Using PBEsol in Quantum ESPRESSO 7.5, we search for the pressure at which the volume per atom of Sr2IrS2O2 (I4/mmm) comes to 17.160 Å³, allowing a deviation of 0.060 Å³. The calculations cover only the settings 0, 2.5, 5 and 7.5 GPa.

A first calculation at 5 GPa returns 16.284 Å³.

So far the value is too low. Given that pressure lowers the volume per atom, the search turns to 0 GPa, where the calculation yields 17.160 Å³.

This meets the target 17.160 Å³ within the tolerance and ends the search after two runs.